**Finding the strain along [11-20] under uniaxial stress that sets the phonon-limited electron mobility at 300 K of YHSe (P-6m2)**

Goal: find the strain along [11-20] under uniaxial stress that gives YHSe (P-6m2) a phonon-limited electron mobility at 300 K of 353.7 cm²/(V s), to within 1.0 cm²/(V s). Each run is a PBEsol calculation in Quantum ESPRESSO. The mobility also draws on other calculations: HSE06 bands from VASP, and GGA electron–phonon couplings from Quantum ESPRESSO. The search is limited to 0, +0.8, +1.6 and +2.4 %. Runs at other settings are not possible.

Starting at +0.8 % yields 374.1 cm²/(V s).

This is too high. One run does not show which way to go, so we try +2.4 %. It gives 353.5 cm²/(V s). That is close enough to 353.7 cm²/(V s). The search stops after two runs.